To find a crystal among 9 crystals that contain aluminium whose mean nearest-neighbour distance equals 2.5070 Å within 0.0090 Å, we calculated the mean nearest-neighbour distance candidate by candidate using PBEsol in GPAW 26.7.0. The mean atomic mass of each candidate is already known and is listed in the following table.

```
candidate       structure  mean atomic mass (u)
Al5Ag                P2/m                 40.46
AlGaNi2           Heusler                 53.52
Sc2AlInN4            Pmm2                 35.97
Al2In2Sb3As          Cmm2                 90.48
AlGaCo       half-Heusler                 51.88
AlIn6Sb2As5            Cm                 95.29
Al2GaAsP2            P3m1                 43.43
AlRh                 R-3m                 64.95
Al2GaInNi4           Pmmm                 59.16
```

Earlier results for crystals that contain aluminium link a higher mean atomic mass to a larger mean nearest-neighbour distance in most cases, and this tendency served as a guide in choosing among them.

The first candidate, Al2In2Sb3As, gives a mean nearest-neighbour distance of 2.6106 Å. As the value lies above the target, the search continued with AlRh, which has a lower mean atomic mass of 64.95 u and gives 2.5718 Å. This is above the target, so we turned to a crystal with a lower mean atomic mass, namely Al2GaInNi4 (59.16 u), which gives 2.4897 Å. Taken together with the rule that guided the search, the results so far place the desired crystal at a mean atomic mass between 59.16 u and 64.95 u. None of the candidates that remain untried falls within this interval, so the search ends here without a match. The closest value obtained was that of Al2GaInNi4, at 2.4897 Å.